The question was at which biaxial strain in the (0001) plane the volume per atom of Ga2TeSe (P-3m1) reached 27.8 Å³, within 0.1 Å³. We answered it with MACE-MPA-0+D3(BJ) calculations in MACE. The answer had to come from runs at -2, -1, 0, +1 and +2 %. Those were the only settings allowed.

A first run at 0 % came out at 27.0 Å³. We had a value that was too low. The physics was clear: stretching a crystal usually gives it more volume. So +2 % came next. Its result was 27.8 Å³. This lay within the tolerance of the target, so we stopped.